The aim is to identify the biaxial strain in the (0001) plane for which the Fermi velocity of LiRh (WC type) equals 4.85 ×10⁵ m/s to within 0.03 ×10⁵ m/s. This is addressed by calculations with SIESTA 5.4.2 at the LDA level. Runs can be carried out at -3, -2, -1 and 0 % and at no other settings.

The initial run is performed at 0 % and gives 4.51 ×10⁵ m/s. Since the value at the extreme setting used first was too low, the search was continued on the only remaining side, with -2 %. A value of 4.87 ×10⁵ m/s was obtained. The target value, 4.85 ×10⁵ m/s, is thus reached within the tolerance, and the search was stopped. Interpolating between the results, a value of exactly 4.85 ×10⁵ m/s corresponds to a setting of approximately -1.89 %.